Density of MoSeS (R3m) as a function of strain along [11-20] under uniaxial stress

At which strain along [11-20] under uniaxial stress does the density of MoSeS (R3m) reach 6.165 g/cm³, within 0.005 g/cm³? We answer this with PBE+D3(BJ) calculations in VASP 6.6.1. The calculations can be run at 0, +1, +2 and +3 % and at no other settings.

The first run, at 0 %, gives 6.259 g/cm³.

Stretching a crystal usually lowers its density. With the value so far too high, the search continues at +2 %, which yields 6.192 g/cm³.

A straight line through the two latest runs hits the target near +2.8 %, so the next run is at +3 %. It gives 6.162 g/cm³.

The search ends at +3 % with 6.162 g/cm³, matching 6.165 g/cm³, after three runs.